Among 11 crystals that contain gallium, we look for one with a mean nearest-neighbour distance of 2.551 Å, within 0.030 Å. The mean nearest-neighbour distance is calculated for one candidate at a time with HSE06 in VASP 6.6.1.

The mean atomic mass of every candidate is already known and is listed in the table below.

| candidate | structure | mean atomic mass (u) |
|---|---|---|
| Sc3GaN4 | P-43m | 32.6 |
| InGaZnO4 | R3m | 44.8 |
| Ga3CuAsPTe2 | I2_12_12_1 | 79.2 |
| MgGa2SiAs4 | I-42m | 61.4 |
| GaInAg2S4 | I-42m | 66.1 |
| AgGaS2 | I-42d | 60.4 |
| ScAlGa2O6 | R3 | 30.7 |
| MgGa2SiAs4 | Aem2 | 61.4 |
| AlGaTl2Se4 | I-42m | 102.7 |
| TaGaO4 | P2/c | 52.4 |
| Ga2CdGeAs4 | I-42m | 78.0 |

Among crystals that contain gallium, a higher mean atomic mass has mostly gone together with a larger mean nearest-neighbour distance in earlier results, and the search makes use of this. The first candidate is ScAlGa2O6, whose mean nearest-neighbour distance comes out at 1.922 Å. This is too low, so the next candidate should have a higher mean atomic mass: Ga3CuAsPTe2, with 79.2 u. It gives 2.470 Å. Since the value falls short, the search moves to AlGaTl2Se4, whose mean atomic mass of 102.7 u is higher. It gives 2.618 Å. That is where the search ends without a match. Judging by the results so far and the rule that guided the search, the crystal we are after should have a mean atomic mass between 79.2 u and 102.7 u, yet none of the candidates not yet tried falls in that range. The closest result, 2.618 Å, came from AlGaTl2Se4.